At which strain along [100] under uniaxial stress does the density of HfSnO4 (Cmmm) come to 7.713 g/cm³, within 0.009 g/cm³? This was determined from PBE calculations in VASP 6.6.1. Only the settings 0, +1, +2 and +3 % are accessible in the present set of runs.

Starting from +1 %, we obtain 7.826 g/cm³. At this stage the result was too high. It is known that stretching a crystal usually lowers its density, so +2 % was chosen next, giving 7.769 g/cm³. At +3 %, the setting closest to the linear estimate of +3.0 %, the result is 7.711 g/cm³. Since this result is within the tolerance, no further runs were needed. In total, the search took three runs.